# Which of the crystals of space group P-43m has the effective electron mass we are after?

Using PBE in FLEUR MaX-R8.1, we look for a crystal with an effective electron mass of 0.91 mₑ, within 0.03 mₑ, among 8 crystals of space group P-43m. The candidates are calculated one by one. The atomic positions and cell shapes were relaxed with PBEsol first.

Earlier calculations give the band gap of each candidate, listed in the table below.

```
candidate  band gap (eV)
Zn4SeS3             1.93
Li4SO               2.76
Li3NbS4             2.83
Si3C5               1.35
Si5Sn3              0.47
InB3N4              3.43
Cd4SeS3             0.97
ScB3N4              2.91
```

We pick candidates with one trend in mind. In earlier results for crystals of space group P-43m, a larger band gap mostly came with a larger effective electron mass. The first candidate is Li4SO, and its effective electron mass comes out as 0.44 mₑ. We need a higher result, which points to a larger band gap. ScB3N4, with 2.91 eV, gives 0.50 mₑ. Too low. Next is InB3N4, whose band gap is larger, at 3.43 eV. Its result is 0.89 mₑ. This is within the tolerance, so this crystal is the one we were looking for.